Finding the isotropic strain that gives GaS (P6_3/mmc) a chosen volume per atom

Here the volume per atom of GaS (P6_3/mmc) should come out at 20.20 Å³, within 0.08 Å³. The unknown is the isotropic strain. We search for it with PBEsol runs in the unnamed plane-wave code. Only a fixed set of settings is allowed: -5.24, -5.1, -2.72, -0.65 and 0 %.

We start at 0 %. The result is 20.34 Å³. The current value is too high. It is known that a stretched lattice has more volume per atom. This points towards −2.72 %, which gives 18.72 Å³. The target is now bracketed by −2.72 % and 0 %. In between lies −0.65 %. There the value is 19.94 Å³. No setting meets the target. The settings −0.65 % and 0 % are neighbours, and 20.20 Å³ falls between their results. Both miss the tolerance. The nearer is 0 %, with 20.34 Å³. Linear interpolation puts the target at roughly −0.23 %.